Which share of Ga replaced by Al gives GaBP2 (R3m) a lattice parameter a of 3.5459 Å, within 0.0005 Å? Each run is a PBE calculation in the unnamed code. The available settings are 0, 33.3, 66.7 and 100 %, and no runs can be made at other values.

Starting at 33.3 %, the result is 3.5421 Å. The value is below the target, and the direction is not yet known. Second run at 0 % gives 3.5462 Å. That lies close enough to the target of 3.5459 Å, and the search stops here after two runs. Interpolated, the setting for exactly 3.5459 Å is about 2.4 %.